At which thickness of a film with (010) faces does the minimum direct gap of Sc2S3 (C2/m) reach 1.441 eV, within 0.005 eV? We answer this with PBEsol calculations in VASP 6.6.1. Calculations exist for 5.5, 10.9, 16.4 and 21.9 Å and for no other settings.

First run: 16.4 Å, giving 1.059 eV. This is too low. One run does not show which way to go, so we try 10.9 Å. It gives 1.427 eV.

The value moved toward the target but stopped short. At 5.5 Å, further on, it is 1.439 eV. The result meets the tolerance. We stop here.